At which biaxial strain in its plane would the minimum direct gap of AlB3P2N2 (single layer) come to 2.38 eV, within 0.01 eV? This was determined by PBE calculations in VASP. The geometries had been relaxed with a different method, PBEsol, prior to these calculations. The workflow allowed runs at -3, -1.5, 0, +1.5 and +3 % and at no other settings.

At 0 %, the first run gave 2.28 eV. The value was below the target. Since one run gave no direction, a second run followed at −1.5 %, giving 2.10 eV. A straight line through the last two runs reached the target at about +0.8 %. The nearest setting available was +1.5 %, which gave 2.35 eV. The previous step moved in the right direction without reaching the target, so the search continued at +3 %, which gave 2.38 eV. The tolerance was met at this point, and the search ended.